### On the share of Sr replaced by Ba required for a specified lattice parameter a in SrAl2 (cubic Laves)

Calculations with PBEsol in VASP are used to find the share of Sr replaced by Ba at which the lattice parameter a of SrAl2 (cubic Laves) matches 8.2023 Å, with a tolerance of 0.0020 Å. Runs were possible at 0, 6.25, 12.5 and 25 % only, and the discussion below is confined to these settings.

A first run is made at 6.25 %, yielding 8.2155 Å. Because the value is too high and one run does not show which way to move, a second setting, 25 %, is tried. The result there is 8.2474 Å. Because the direction of the last step was wrong, the following run is placed at 0 %, on the other side, and yields 8.2034 Å. This lies within the tolerance, and the search therefore ends after three runs.